### Finding the biaxial strain in the (001) plane that gives AgGaS2 (I-42d) a chosen mean nearest-neighbour distance

Which biaxial strain in the (001) plane gives AgGaS2 (I-42d) a mean nearest-neighbour distance of 2.3384 Å, within 0.0010 Å? Calculations with PBEsol, carried out in the unnamed plane-wave code, settle this. Runs can be carried out at -4.5, -3, -1.5 and 0 %, and at no other setting.

At -4.5 %, the first calculation gives 2.3236 Å. Because stretching a crystal usually moves its atoms apart, the search can respond to a value that is too low in a definite way. It continues with -1.5 %. That run gives 2.3354 Å. The right direction is now known, but more is needed. The next run at 0 % gives 2.3420 Å. The search ends without a setting inside the tolerance. The target of 2.3384 Å falls between the results for the adjacent settings -1.5 % and 0 %. The better of these is -1.5 %, which gives 2.3354 Å. Interpolating linearly between them gives roughly -0.8 %.